**Search over pressure for a target band gap of H3C4S2NO (P-1)**

This section finds the pressure giving H3C4S2NO (P-1) a band gap of 1.215 eV, within 0.040 eV, using HSEsol calculations in the unnamed plane-wave code. The calculations use structures previously relaxed with HSE06+D3. No runs are provided outside the set 0, 1.5, 3 and 6 GPa.

Run 1: 0 GPa, result 1.937 eV. Result of the first run, at an extreme setting: too high. Settings on one side are therefore excluded, and 1.5 GPa is run next. It gives 1.692 eV.

A linear estimate based on the last two runs gives 4.4 GPa. The closest available setting is 3 GPa. It yields 1.503 eV. From the last two points, a straight line predicts the target at about 5.3 GPa. Running at 6 GPa, the nearest available value, gives 1.236 eV. That lies within the tolerance, so no further runs are made.